We look for the biaxial strain in the (001) plane at which the density of BaTiAg2Se4 (I222) reaches 5.352 g/cm³ within 0.010 g/cm³, and answer this with PET-MAD-S 1.6 calculations in UPET 0.3.1. The available settings are -2, -1, 0, +1 and +2 %, and no others.

A first calculation at 0 % gives 5.472 g/cm³. So far the result is too high, and stretching a crystal usually lowers its density. The search therefore continues with +2 % and obtains 5.349 g/cm³. The value falls within the tolerance, and the search concludes here.